## Finding the biaxial strain in the (001) plane that gives GaP (zinc blende) a target density

The study seeks the biaxial strain in the (001) plane at which GaP (zinc blende) has a density of 3.96 g/cm³, within 0.01 g/cm³. We run PET-OMat-S in UPET to find it. Runs are available at -1, 0, +1 and +2 % and at no other setting.

Our first run uses 0 % and returns 4.01 g/cm³. With the value too high, the study turns to the side that the physics favours, because stretching a crystal usually lowers its density. It runs +1 % and obtains 3.96 g/cm³. With this the search reaches 3.96 g/cm³ within the tolerance and stops.